Using r2SCAN in VASP, we determined the strain along [0001] under uniaxial stress required for the mean nearest-neighbour distance of K3NaCr2O8 (P-3m1) to equal 1.935 Å within 0.001 Å. Runs are available at 0, +1, +2 and +3 % and at no other settings.

The first calculation, at 0 %, gave 1.923 Å.

The current result was too low, and given that stretching a crystal usually moves its atoms apart, the appropriate next setting was +1 %. This run returned 1.929 Å.

A straight line through the last two points reaches the target at about +2.0 %. The nearest available setting is +2 %, which gave 1.935 Å.

The result is within the tolerance, and no further runs were needed. In total the search took three runs.

All of the runs discussed so far are collected in the following table, in the sequence in which they were performed.

```
strain (%),mean nearest-neighbour distance (Å)
0,1.923
1,1.929
2,1.935
```